Here I look among 14 films with (11-20) faces that contain selenium for one with a minimum direct gap of 1.04 eV within 0.07 eV, calculating each candidate in turn with PBEsol in the unnamed plane-wave code.

For each candidate I already know the mean nearest-neighbour distance from earlier calculations:

| candidate | crystal structure | film | mean nearest-neighbour distance (Å) |
|---|---|---|---|
| Pb3TeSeS(11-20) | P3m1 | 6.5 Å | 2.7666 |
| Zn2Hg3Te4Se(11-20) | R3m | 6.6 Å | 2.6202 |
| CuGeAsSe(11-20) | R3m | 3.9 Å | 2.3349 |
| Zn4SeS3(11-20) | P3m1 | 7.7 Å | 2.2800 |
| Mg2Zn2SeS3(11-20) | P3m1 | 7.9 Å | 2.3303 |
| ScInSe2(11-20) | R3m | 5.7 Å | 2.6261 |
| GeSnTeSe(11-20) | R3m | 4.2 Å | 2.6574 |
| BeCdHgSe3(11-20) | P3m1 | 6.1 Å | 2.3939 |
| Zn4HgTe2Se3(11-20) | R3m | 4.2 Å | 2.4474 |
| InHgPSe(11-20) | R3m | 6.3 Å | 2.5146 |
| Mg2Zn2TeSe3(11-20) | – | 8 Å, Te at the surface | 2.4532 |
| Zn2SeS(11-20) | P3m1 | 9.7 Å | 2.3233 |
| MgZnSe2(11-20) | – | 8 Å, Se at the surface | 2.4317 |
| MgCdSeS(11-20) | P3m1 | 12.5 Å | 2.4682 |

I choose using a trend from earlier results for films with (11-20) faces that contain selenium: where the mean nearest-neighbour distance is larger, the minimum direct gap is mostly smaller.

First I calculate MgZnSe2(11-20): 2.26 eV.

To bring the value down I need a larger mean nearest-neighbour distance, so I calculate GeSnTeSe(11-20) (2.6574 Å) and find 0.88 eV.

Linear estimate: a mean nearest-neighbour distance of about 2.6312 Å. Among the remaining crystals ScInSe2(11-20) is closest, with 2.6261 Å, and I find 0.86 eV.

The value for ScInSe2(11-20) moved the wrong way. The mean nearest-neighbour distance is clearly not the only thing that counts, and I continue. Since that falls short, I pick Zn2Hg3Te4Se(11-20), with the smaller mean nearest-neighbour distance of 2.6202 Å. Its result is 1.10 eV.

This crystal is the answer, and I need no further candidates.